We asked at which biaxial strain in the (110) plane the band gap of SiGe (zinc blende) reaches 0.458 eV, to within 0.020 eV, and answered this with SCAN calculations in VASP. Runs could be performed only at 0, +1.2, +2.4 and +3.6 %.

Starting at 0 %, we obtain 0.783 eV.
Because the first run was made at an extreme setting and its value came out too high, the search can move in one direction only. With +1.2 %, the result is 0.690 eV.
The linear estimate based on the last two runs is about +4.2 %. At +3.6 %, the nearest setting available, the result is 0.470 eV.
This is within the tolerance of the target, and the search ends here.